### Screening films that contain niobium for a target work function

The question is which of 9 films that contain niobium has a work function of 3.6 eV, within 0.1 eV. The work function is calculated for one candidate at a time with PBE in Quantum ESPRESSO 7.5. The table below lists the mean nearest-neighbour distance for each candidate, taken from earlier calculations.

```
candidate        crystal structure    film  mean nearest-neighbour distance (Å)
TaNbC2(11-20)                P-6m2   9.3 Å                                 2.16
Nb4AlTe8(001)                F-43m  11.2 Å                                 2.70
NbB(001)                      Cmcm   4.8 Å                                 2.07
YNbSi4(010)                   Amm2   7.3 Å                                 2.55
Nb2AsP(010)                     Pc   4.8 Å                                 2.53
ZrNb3C4(11-20)                R-3m   8.0 Å                                 2.16
TaNb3(110)                   Fm-3m   7.0 Å                                 2.81
Nb3VC2N2(11-20)              P-6m2   5.4 Å                                 2.05
NbAl2Ru3(10-10)              P-3m1   3.8 Å                                 2.53
```

For films that contain niobium, earlier results point to a link: a larger mean nearest-neighbour distance usually comes with a larger work function. The search uses this as a guide.

For Nb3VC2N2(11-20), the first candidate, the work function comes out as 3.4 eV. Since the result is below the target, the next candidate has a larger mean nearest-neighbour distance. The choice is TaNbC2(11-20) (2.16 Å), which gives 4.2 eV. The last two results, joined by a straight line, point to a mean nearest-neighbour distance near 2.08 Å. Next is NbB(001), whose mean nearest-neighbour distance of 2.07 Å is closest, and it gives 3.7 eV. That value lies close enough to 3.6 eV, and this crystal ends the search after three runs.